Selecting among crystals of space group R-3m that contain boron by linear thermal expansion coefficient at 300 K

Calculations with PET-OMAD-S in UPET are run on one candidate at a time to find which of 10 crystals of space group R-3m that contain boron has a linear thermal expansion coefficient at 300 K of 3.97 ×10⁻⁶/K, within 0.08 ×10⁻⁶/K.

Values of the formation energy for all candidates, taken from earlier calculations, appear in the following table.

```
candidate,formation energy (eV/atom)
Mg2HfB6,-0.3975
TiV2B6,-0.9041
TiTa2B6,-0.8848
ZrTi2B6,-1.0761
Sc2TiB6,-0.9707
Ti2TaB6,-1.0244
Lu2YB6,-0.6214
TiNb2B6,-0.9113
Nb2VB6,-0.7587
Ti2AlB6,-0.7535
```

In earlier results for crystals of space group R-3m that contain boron, a larger linear thermal expansion coefficient at 300 K mostly appears together with a higher formation energy, and the search used this relation to decide which candidates to calculate.

A first calculation, for Nb2VB6, returns 6.07 ×10⁻⁶/K. Since the value lies above the target, the search moves to a lower formation energy and takes Ti2TaB6 (-1.0244 eV/atom), which yields 6.12 ×10⁻⁶/K. Contrary to the rule of thumb, Ti2TaB6 took the value further from the target. The formation energy evidently does not decide the outcome by itself, and the search goes on. To bring the value down, the search turns to ZrTi2B6, which has a lower formation energy of -1.0761 eV/atom. Its result is 3.99 ×10⁻⁶/K. That result matches the target of 3.97 ×10⁻⁶/K, so this crystal is the one that was sought.